# Target density of states near the Fermi level among crystals of space group Cm that contain carbon

The task is to find, among 10 crystals of space group Cm that contain carbon, a crystal with a density of states near the Fermi level of 0.119 states/eV per atom, within 0.010 states/eV per atom. Candidates are calculated one at a time with LAK in VASP 6.6.1. The geometries used here had been relaxed with r2SCAN. For every candidate, the mean atomic mass is known in advance, as listed here.

```
candidate  mean atomic mass (u)
TaNb2C3                      67
SiPb2C                      114
SiGe2C                       46
Si2Ge5C3                     46
Si3GeSnC3                    39
SiSn2C                       69
Sn7C                        105
GeSn6C                      100
ZrHfCN                       74
GePb6C                      166
```

As a guide, earlier data on crystals of space group Cm that contain carbon show that the density of states near the Fermi level is mostly higher for those whose mean atomic mass is higher.

1. First, Si3GeSnC3 is calculated. Its density of states near the Fermi level is 0.046 states/eV per atom.
2. Too low. Moving to a higher mean atomic mass, the next candidate is SiGe2C (46 u), with a result of 0.115 states/eV per atom.

This lies inside the tolerance, which identifies this crystal as the one sought.